The question is at which strain along [001] under uniaxial stress the volume per atom of WMoSe2S2 (Cm) reaches 18.70 Å³, within 0.02 Å³. I answered it with PBE+D3(BJ) calculations in VASP. For this one, runs can be done at 0, +1.2, +2.4 and +3.6 % and nowhere in between.

The first run, at 0 %, gives 18.57 Å³. The value so far is too low. Since stretching a crystal usually gives it more volume, the next setting to try is +2.4 %, and that gives 18.81 Å³. A straight line through the last two runs reaches the target at about +1.3 %. The nearest available setting is +1.2 %, which gives 18.69 Å³. That meets the target within the tolerance, and the search ends here.